Our search covers 11 crystals that contain selenium. The target is a minimum direct gap of 0.926 eV with a tolerance of 0.060 eV. Each step is one calculation with mBEEF in VASP. These results rest on structures relaxed with r2SCAN+D3(BJ), which is another method than the one used here. The mean atomic mass of every candidate is known beforehand and is shown below.

```
candidate          mean atomic mass (u)
HgSe (P3_221)                    139.78
In2TeSe (R3m)                    109.05
Al2TeSe (R3m)                     65.13
WSe2 (P6_3/mmc)                  113.93
InSe (R3m)                        96.90
GaSe (R3m)                        74.35
AlSe (R3m)                        52.98
WMoSe2S2 (P3m1)                   83.64
SiSe2 (CdI2 type)                 62.01
ZrTiSe4 (P2/m)                    75.83
Ga2TeSe (R3m)                     86.50
```

Earlier results for crystals that contain selenium show that those with a higher mean atomic mass mostly have a smaller minimum direct gap. We use this to guide the choice. The search opens with Al2TeSe, whose minimum direct gap turns out to be 2.029 eV. Too high. To bring the value down, we move to a higher mean atomic mass. The next candidate is InSe with 96.90 u, and it gives 0.913 eV. We are now within the tolerance, so this is the crystal the search was meant to find.